## Selection of crystals of space group F-43m with a given formation energy

Which of 11 crystals of space group F-43m has a formation energy of −1.26 eV/atom, within 0.10 eV/atom? The formation energy is calculated with MACE-MPA-0 in MACE, one candidate at a time. The mean nearest-neighbour distance of each candidate, known from earlier calculations, is listed below.

```
candidate   mean nearest-neighbour distance (Å)
AlNiCuRu                                   2.53
InNiAgAu                                   2.80
TiTaIr4                                    2.71
CaMgAl4O8                                  1.96
CaLiNbPbO6                                 2.19
Mg4GaRe                                    2.83
Be4TeS7                                    2.13
AlCoCuRh                                   2.54
BeSO4                                      1.49
NaLiTi4O8                                  2.03
ZnIn4CuO8                                  2.10
```

Among crystals of space group F-43m, a larger mean nearest-neighbour distance has mostly gone with a higher formation energy in earlier results, and the search uses this as a guide.

For the first candidate, CaMgAl4O8, the formation energy comes out as −3.08 eV/atom. The value is too low, so we turn to AlNiCuRu, whose mean nearest-neighbour distance is larger at 2.53 Å. Its result is −0.17 eV/atom. A straight line through the last two results puts the target at a mean nearest-neighbour distance of about 2.32 Å. Of the remaining candidates, CaLiNbPbO6 comes nearest (2.19 Å) and gives −2.06 eV/atom. For the target of −1.26 eV/atom, the computed values and the search rule place the required mean nearest-neighbour distance between 2.19 Å and 2.53 Å. No remaining candidate has mean nearest-neighbour distance in this range, so the search was stopped after three runs. The nearest value obtained was −2.06 eV/atom, for CaLiNbPbO6.